Goal: find the biaxial strain in the (110) plane that brings the volume per atom of LiNi2Sn (Heusler) to 13.43 Å³, give or take 0.03 Å³. Method: PBE, code: VASP. Only -2, -1, 0, +1 and +2 % are available as settings for a run.

We start at 0 % and get 13.56 Å³.
Our last value was too high, and since stretching a crystal usually gives it more volume, we know where to look next. The run at -2 % gives 13.24 Å³.
From the last two runs, a straight line predicts the target at roughly -0.8 %. The nearest setting on offer is -1 %. It yields 13.41 Å³.
The run at -1 % gives 13.41 Å³, within tolerance. We needed three runs to get there.